The effective hole mass of crystals that contain magnesium and the search for a target value

Among 13 crystals that contain magnesium, the one with an effective hole mass of 1.440 mₑ, within 0.080 mₑ, is sought. The effective hole mass is calculated for one candidate at a time, with LDA in CP2K 2026.2. The crystal structures were relaxed beforehand with PBE. This is a different method.

Earlier work provides minimum direct gap for each candidate, as listed in the following table.

| candidate | minimum direct gap (eV) |
|---|---|
| MgPbSeS (R3m) | 0.92 |
| MgZn2CdO4 (Pm) | 0.57 |
| MgI2O6 (P2_1) | 3.23 |
| Mg3Zn2CdO6 (P3m1) | 0.70 |
| Mg2SiGeN4 (Pc) | 3.52 |
| MgZnSe2 (R3m) | 1.26 |
| MgSnBi2O6 (Cm) | 2.84 |
| Mg5ZnSe6 (R3) | 1.91 |
| MgZn4O5 (I-4m2) | 0.89 |
| MgCd4Te5 (Imm2) | 0.70 |
| La2MgO4 (I4/mmm) | 2.47 |
| MgSiO3 (C2/m) | 4.61 |
| Mg8TeSe3S4 (P3m1) | 0.91 |

Among crystals that contain magnesium, a larger minimum direct gap has mostly been found together with a larger effective hole mass. The choice of candidates is guided by this. First, MgZn2CdO4 is calculated. The result is 0.419 mₑ. The value is too low. The next candidate, Mg5ZnSe6, has a larger minimum direct gap (1.91 eV). For it, 0.419 mₑ is obtained. Too low a value is found. Next comes Mg2SiGeN4, whose minimum direct gap is larger, at 3.52 eV. The result is 1.469 mₑ. The target of 1.440 mₑ is met by this crystal. The search stops here.